# Search over share of As replaced by P for a given transverse speed of sound of AlAs (zinc blende)

The aim of this series of runs is to find the share of As replaced by P at which the transverse speed of sound of AlAs (zinc blende) reaches 3.58 km/s, within 0.06 km/s. Each run is a PET-OMAD-S calculation in UPET. Runs can be carried out at 0, 25, 50, 75 and 100 % and at no other settings.

Starting at 100 %, the value obtained is 4.27 km/s. The search began at one end of the settings, where the result turned out too high. Only one direction was left open after that, and the following run, at 50 %, gave 3.55 km/s. The result falls within the tolerance around the target 3.58 km/s, which ended the search after two runs.